I sought the strain along [0001] under uniaxial stress at which the density of CrSi2 (P6_422) comes to 5.180 g/cm³ with a tolerance of 0.007 g/cm³, running r2SCAN calculations in GPAW at several settings. The available data are limited to the settings -2.4, -1.2, 0, +1.2 and +2.4 %.

At 0 %, the starting point, the result is 5.141 g/cm³. The value so far is too low. Since stretching a crystal usually lowers its density, I move to −2.4 %, which gives 5.210 g/cm³.

A straight line through the last two runs reaches the target at about −1.4 %. The nearest available setting is −1.2 %, and there I obtain 5.176 g/cm³. This meets the target of 5.180 g/cm³ within the tolerance, which concludes the search.

For reference, I collect every run from this section in the following table, in the order in which they were carried out.

```
strain (%),density (g/cm³)
0,5.141
-2.4,5.210
-1.2,5.176
```